### A target mean nearest-neighbour distance among crystals of space group P6_3/mmc

The target is a mean nearest-neighbour distance of 2.535 Å, with a tolerance of 0.020 Å. We compute candidates from 11 crystals of space group P6_3/mmc one after the other, using SevenNet-l3i5 in SevenNet 0.13.0.

Each candidate comes with a known mean atomic mass, as listed here:

```
candidate  mean atomic mass (u)
Ti3InN2                   47.74
Cr2GaC                    46.43
Ru3Mo                     99.79
NaLiO2                    15.48
MnCoGe                    62.17
Cr2AlC                    35.75
Pt2Si                    139.41
Ti3GaN2                   40.22
InNi2                     77.40
Ti3AlN2                   33.10
AlAgO2                    41.71
```

Earlier results for crystals of space group P6_3/mmc show that those with a higher mean atomic mass mostly have a larger mean nearest-neighbour distance. This guides the choice of the next candidate. The first candidate is Ti3GaN2, and its mean nearest-neighbour distance comes out as 2.204 Å. Too low. Next comes Ru3Mo, with a higher mean atomic mass of 99.79 u. We obtain 2.701 Å. Drawing a straight line through the last two results, we expect the target at a mean atomic mass of about 79.89 u. The nearest candidate left is InNi2 (77.40 u), which yields 2.531 Å. The value meets the target of 2.535 Å within the tolerance, so this crystal is the one we want.